Here the question is which of 13 crystals that contain zinc gives a minimum direct gap of 2.57 eV. A deviation of 0.10 eV is allowed. The minimum direct gap is calculated candidate by candidate, using HSE06 in the unnamed plane-wave code. The geometries were not relaxed in this step. They had been relaxed with r2SCAN before.

The table below shows the known mean atomic mass of each candidate.

| candidate | structure | mean atomic mass (u) |
|---|---|---|
| SrZn2O3 | Immm | 44 |
| Zn2GaIn3O8 | R-3m | 48 |
| ZnCu2SiSe4 | I-4 | 67 |
| Zn3TeSeS | Imm2 | 72 |
| ZnO | P6_3mc | 41 |
| ZnAu2SnS4 | I-42m | 88 |
| ZnSnO3 | R-3 | 46 |
| CdZnS2 | Pmn2_1 | 60 |
| Zn2CdHgSe4 | R3m | 95 |
| ZnO | rock salt | 41 |
| Zn2SeS | I-42d | 60 |
| HfZnAu2S4 | I-42m | 96 |
| ZnCu2GeS4 | I-4 | 49 |

Earlier results for crystals that contain zinc show a trend. Those with a higher mean atomic mass mostly have a smaller minimum direct gap. This guides the choice.

Zn2GaIn3O8 is calculated first. The result is 3.15 eV.

That is too high. So the next crystal should have a higher mean atomic mass. The choice is CdZnS2, with a mean atomic mass of 60 u. It gives 2.59 eV.

The value lies within the tolerance. The crystal we wanted has been found.